To find the biaxial strain in the (110) plane at which InP (zinc blende) has a density of 4.628 g/cm³ (within 0.005 g/cm³), I ran a series of CHGNet 0.3.0 calculations with the chgnet package. We can run the calculation at -2, -1, 0, +1 and +2 % and at no other setting.

The search begins at 0 %, which gives 4.580 g/cm³. At this point the result is too low. We know that stretching a crystal usually lowers its density, so the search moves to -2 %, and that run gives 4.627 g/cm³. That meets the target within the tolerance, so we can stop here.